### A screen of films that contain sulfur for a target electron affinity

The question here is which of 10 films that contain sulfur has an electron affinity of 1.579 eV to within 0.090 eV. We calculate the electron affinity candidate by candidate with revTPSS, using VASP 6.6.1. All structures were taken from an earlier relaxation with PBEsol. Each candidate's band gap is already available from earlier calculations, and we list these values here.

| candidate | crystal structure | film | band gap (eV) |
|---|---|---|---|
| Zn2SeS(110) | – | 8 Å, S at the surface | 2.17 |
| KCSN(010) | Pbcm | 6.6 Å | 4.62 |
| InAgS2(110) | I-42d | 8.2 Å | 1.36 |
| SnPbSeS(11-20) | R3m | 8.4 Å | 0.99 |
| ZnS(11-20) | wurtzite | 11.3 Å | 2.81 |
| Ge2TeS(11-20) | R3m | 6.0 Å | 0.52 |
| Hg2SeS(11-20) | P3m1 | 8.5 Å | 0.98 |
| Pb5SeS4(010) | Immm | 5.9 Å | 1.53 |
| SnSO(001) | P2_13 | 11.5 Å | 1.20 |
| TiSnS4(110) | Imma | 5.0 Å | 0.87 |

We are guided by earlier results for films that contain sulfur, in which a larger band gap mostly came with a smaller electron affinity.

For Pb5SeS4(010), the first candidate, we obtain 2.782 eV.

Since the value is too high, the next candidate should have a larger band gap. We chose ZnS(11-20), with 2.81 eV, and found 3.344 eV.

Against expectation, the value for ZnS(11-20) moved away from the target, so the band gap is only part of the picture. We continue nonetheless. To bring the result down, we pick a crystal with a larger band gap, namely KCSN(010) (4.62 eV), and obtain 1.576 eV.

This is close enough to 1.579 eV to satisfy the tolerance, and we take this crystal as the result.